## A target elastic constant C11 among crystals of space group P3m1

Using MACE-MPA-0 in MACE 0.3.16, we calculate the elastic constant C11 of 15 crystals of space group P3m1 one at a time until one lies within 20 GPa of 517 GPa.

Previous calculations provide the volume per atom of each candidate. The table lists them.

| candidate | volume per atom (Å³) |
|---|---|
| Zn2SeS | 22.01 |
| Hf2NbC2N | 11.91 |
| In4Ni3Cu3Ag2 | 15.91 |
| TaCrWP3 | 14.03 |
| Ti5NbC3N3 | 10.03 |
| Si7Sn5 | 26.31 |
| MgMnCdO3 | 14.46 |
| ScAlBN3 | 10.24 |
| Zn8TeSe3S4 | 22.61 |
| Zn2BeHgS4 | 20.22 |
| LuY2ScO6 | 12.96 |
| AlGa5Sb3As3 | 26.63 |
| NbAlW3N5 | 9.91 |
| Ga2BiAs | 28.63 |
| BaAlCdSi2 | 26.37 |

Among crystals of space group P3m1, a larger volume per atom has mostly gone with a lower elastic constant C11 in earlier results. The search uses this to choose candidates.

The search begins with NbAlW3N5, which gives 580 GPa. The result exceeds the target. We pick a crystal with a larger volume per atom, Hf2NbC2N at 11.91 Å³, and obtain 505 GPa. The result matches the target of 517 GPa, so this is the crystal sought. The search ends after two runs.